### Minimum direct gap of crystals that contain bismuth: search for a set value

Target: a minimum direct gap of 1.798 eV within 0.080 eV. Candidates: 13 crystals that contain bismuth. Calculations: r2SCAN+rVV10, the unnamed code, one at a time. The table lists the volume per atom of each candidate as obtained in earlier calculations.

```
candidate	structure	volume per atom (Å³)
KPb2BiO6	I-42m	14.54
Al2Bi2Te3S3	Pm	26.85
TaPb2BiO6	Pmm2	16.47
Sc3BiTe2Se4	Cm	27.27
Ba2TaBiO6	R-3	15.62
Ba2TaBiO6	Fm-3m	15.78
InGeBi3Te7	P3m1	32.75
Li2VBiO6	R3	10.82
LaBiTe2O	P4/nmm	29.04
LiWBiO6	Imma	15.71
Bi2SO2	Pnnm	17.61
Y2Bi2Te3S3	Pm	30.16
Bi4TeSO4	Cmmm	18.86
```

Earlier results for crystals that contain bismuth show that those with a larger volume per atom mostly have a smaller minimum direct gap. This guides the choice among the candidates. First, Bi4TeSO4. Result: 1.522 eV. Too low. Next candidate, smaller in volume per atom: Ba2TaBiO6 (Fm-3m) (15.78 Å³), with 2.943 eV. Estimate (straight line, last two results): volume per atom of 18.26 Å³. Remaining candidate closest to it: Bi2SO2, 17.61 Å³. Result: 1.552 eV. The linear estimate for the volume per atom is about 17.29 Å³, and of the remaining candidates TaPb2BiO6 comes nearest, with 16.47 Å³. It gives 1.803 eV. TaPb2BiO6 meets the target with 1.803 eV, after four runs.